The question is at which biaxial strain in the (0001) plane the volume per atom of ZnBeTeSe (P3m1) reaches 22.60 Å³, within 0.06 Å³. We answer it with PET-OMat-S calculations in UPET 0.3.1. The set of possible runs is limited to -1.5, -0.75, 0, +0.75 and +1.5 %.

We start at 0 % and get 23.18 Å³.

The value so far is too high. We know that stretching a crystal usually gives it more volume, so the next setting should lie on the side that corrects this. That points to -1.5 %, which gives 22.62 Å³. This result is within the tolerance, which ends the search.